Which of 10 crystals of four elements reaches a minimum direct gap of 0.494 eV, within 0.100 eV? To answer this, the minimum direct gap is computed with LDA in VASP for one candidate at a time.

The table below gives the mean atomic mass of each candidate, which is available before the search begins.

```
candidate    structure  mean atomic mass (u)
La2SnPbO6           R3                 69.97
AlIn3As3P          R3m                 78.40
BaAuTeF         P4/nmm                120.22
AlGa2InAs4        Amm2                 72.62
SrCaZr2O6         Imm2                 40.61
Zn4Si3GeSb8        P-4                 87.03
LuScAs2O8        I-4m2                 41.48
AlGaIn2As4       P-4m2                 78.25
Sr2ZrHfO6         Amm2                 54.09
AlGa6InAs8       I-42m                 72.47
```

In earlier results for crystals of four elements, crystals whose mean atomic mass is higher mostly have a minimum direct gap that is smaller, which serves as a guide for the selection. The search starts with AlGa2InAs4, and the calculation gives 0.372 eV. The result falls short of the target, so the search moves to La2SnPbO6, whose mean atomic mass of 69.97 u is lower. It gives 2.732 eV. Since the result lies above the target, a crystal with a higher mean atomic mass is taken next: AlGa6InAs8, at 72.47 u, which gives 0.525 eV. Since the result lies within the tolerance around the target of 0.494 eV, this crystal is the one sought, and the search is complete.